For Al2InP3 (Pmm2), the biaxial strain in the (010) plane is sought at which the mean nearest-neighbour distance equals 2.3886 Å to within 0.0020 Å. The runs were made in VASP 6.6.1 with PBE. The runs are limited to -3.6, -2.4, -1.2 and 0 %, and no other settings can be calculated.

A first run was made at 0 %, giving 2.4132 Å.

It is known that stretching a crystal usually moves its atoms apart. As the current value is too high, −1.2 % is chosen for the next run, and a value of 2.4021 Å is obtained.

According to a straight line through the last two points, the target lies at about −2.7 %. A run at the nearest setting, −2.4 %, yielded 2.3896 Å.

The tolerance is met, so the search is ended here.